Out of 13 crystals that contain gallium, we want the one with an elastic constant C33 of 416.0 GPa, within 10.0 GPa. Candidates are calculated in turn with PBE, using the unnamed code. Earlier calculations give the mean nearest-neighbour distance of each candidate. The table below lists them.

```
candidate	structure	mean nearest-neighbour distance (Å)
Ga2In3P5	I-4m2	2.476
Lu2AlGaO6	R3	1.984
Ga6As	R-3m	2.454
Ba6GaN5	P6_3/mcm	2.481
Ga3In2N5	R-3m	2.197
Ti6GaPb	P-6m2	2.890
Ga3InN4	P3m1	1.985
ScGa5N6	P3m1	1.983
Sc3GaN4	R-3m	2.219
Ga2PN	P3m1	2.089
Ga2MoO6	P4_2/mnm	1.937
GaBSbAs	P3m1	2.336
AlGaTeO6	P-42_1m	1.933
```

In earlier results for crystals that contain gallium, the elastic constant C33 was mostly lower where the mean nearest-neighbour distance was larger. This tells us which candidate to try next.

For Ga3InN4, the first candidate, the elastic constant C33 is 322.8 GPa. Too low. We move to a smaller mean nearest-neighbour distance and take Ga2MoO6, with 1.937 Å, which gives 395.6 GPa. That is too low, so the next pick has a smaller mean nearest-neighbour distance: AlGaTeO6, at 1.933 Å. It gives 425.6 GPa. That is close enough to 416.0 GPa. This crystal is the answer, and the search took three runs.